## On the dependence of the lattice parameter a of Al2GaBN4 (Pmm2) on pressure

This section determines the pressure at which Al2GaBN4 (Pmm2) attains a lattice parameter a of 2.977 Å, within 0.003 Å, using rev-vdW-DF2 calculations carried out in VASP. Calculations are available at 0, 2, 4 and 8 GPa and at no other settings.

Starting at 0 GPa gives a value of 2.992 Å. The value so far is too high. Since pressure usually shortens the lattice parameters, the next setting is 2 GPa, which gives 2.976 Å. That is close enough to the target of 2.977 Å, so no further run is needed.